We want the density of Pb2ClOF (Cmme) to come to 7.05 g/cm³, give or take 0.01 g/cm³, by changing the biaxial strain in the (001) plane. Each run is a calculation with MACE-MPA-0 in MACE 0.3.16. Only the following settings are available for runs: 0, +0.8, +1.6 and +2.4 %.

Starting at 0 %, we find 7.21 g/cm³.
Because stretching a crystal usually lowers its density, a result that is too high points toward +1.6 %. Running at +1.6 %, we obtain 7.05 g/cm³.
Since this is within the tolerance, the search is finished after two runs.